# Adjustment of biaxial strain in the (100) plane to reach a set density for WMo5 (C2/m)

Calculations with MACE-MPA-0 in MACE were used to find at which biaxial strain in the (100) plane the density of WMo5 (C2/m) came to 11.33 g/cm³, within 0.02 g/cm³. At no setting other than 0, +1, +2 and +3 % was a run possible.

The search began at 0 %, where the calculation gave 11.68 g/cm³. The result up to this point was too high. Because stretching a crystal usually lowers its density, the setting was changed to +1 %. This gave 11.57 g/cm³. The straight line through the two most recent results crossed the target near +3.2 %. At +3 %, the nearest available setting, the result was 11.34 g/cm³. This met the tolerance, and the search stopped after three runs.